The aim is to find the thickness of a film with (110) faces at which the net spin moment per atom of CoAu (P4/mmm) reaches 0.96 μB, to within 0.01 μB. This is answered with PBE calculations in VASP. The available runs are restricted to 3.9, 5.9, 7.8 and 9.8 Å.

The first run, at 9.8 Å, gives 0.91 μB. The first run was made at one end of the range of settings, and its value came out too low. Only settings on one side of it therefore remain, so 7.8 Å was run next, giving 0.93 μB. The last step went the right way but not far enough, so the next run is at 5.9 Å, further on. It gives 0.96 μB. That lies within tolerance of the target of 0.96 μB, and the search stops after three runs.